This search identifies, among 17 crystals that contain copper, a crystal whose transverse speed of sound equals 1.27 km/s within 0.09 km/s, calculating one candidate at a time (PBE, VASP 6.6.1).

Earlier calculations give the volume per atom of each candidate:

```
candidate	structure	volume per atom (Å³)
VCu3Se3S	R3m	21.9
AlNiCu	Imm2	12.2
InCu2BiO4	P2/m	15.9
YZn2Cu	Heusler	17.5
Al5Ni3Cu2	P4/mmm	12.6
ScCuSO	Pmm2	15.1
GaCuPCl	R3m	21.0
Cu3AgO2	R-3m	14.7
Ti2GaCuO6	R3	10.5
Ga2InCuO4	P-6m2	12.3
CuRh	Pmma	13.3
AlNiCu2	P3m1	12.4
Cu3Ge	Cu3Au type	12.9
MgCuSb	half-Heusler	20.4
CuAgCl2	P3m1	23.2
ScCu	CsCl type	17.4
Cu3Au	Cu3Au type	13.5
```

Earlier results for crystals that contain copper show that a larger volume per atom mostly goes with a lower transverse speed of sound, which guides the choice. The calculation begins with Cu3Au and yields 1.97 km/s. Too high. A larger volume per atom is needed, so ScCu (volume per atom 17.4 Å³) is calculated, giving 2.78 km/s. Contrary to the rule of thumb, ScCu moved the result away from the target. The volume per atom alone does not decide, and the search goes on. Since the value lies above the target, we turn to CuAgCl2, whose volume per atom is larger at 23.2 Å³. It gives 1.21 km/s. This crystal meets the target of 1.27 km/s, ending the search after three runs.